**Searching among crystals of space group I4/mmm for a chosen effective hole mass**

The question here is which of 13 crystals of space group I4/mmm has an effective hole mass of 0.347 mₑ, within 0.030 mₑ. The effective hole mass is calculated with PBEsol in Quantum ESPRESSO, one candidate at a time.

The following table gives the minimum direct gap of the candidates, as found in earlier calculations.

```
candidate   minimum direct gap (eV)
Mg4ZnO5                         3.6
K2HgCl2F2                       3.3
K2MgI4                          2.9
K2ZnCl2F2                       4.7
Ca4As2O                         1.3
Li2P2C                          0.9
BaLi2Ta2O7                      2.5
Ag3BrCl2                        2.2
Zr2Pb3O7                        2.0
Ag3Cl2F                         2.0
Ca4P2O                          1.4
Sr3Al2O6                        2.3
Ba3Bi2O6                        0.9
```

Earlier results help here. Among crystals of space group I4/mmm, those whose minimum direct gap is larger mostly have an effective hole mass that is larger, and this guides the choice.

The first candidate is Ca4P2O, and its effective hole mass comes out as 0.512 mₑ. Being above the target, this points to a smaller minimum direct gap, so we try Ba3Bi2O6 at 0.9 eV. It yields 0.193 mₑ. A linear estimate from the last two results suggests a minimum direct gap near 1.1 eV. The closest remaining candidate is Ca4As2O, at 1.3 eV, which yields 0.326 mₑ. It matches the target of 0.347 mₑ, and the search stops with this crystal.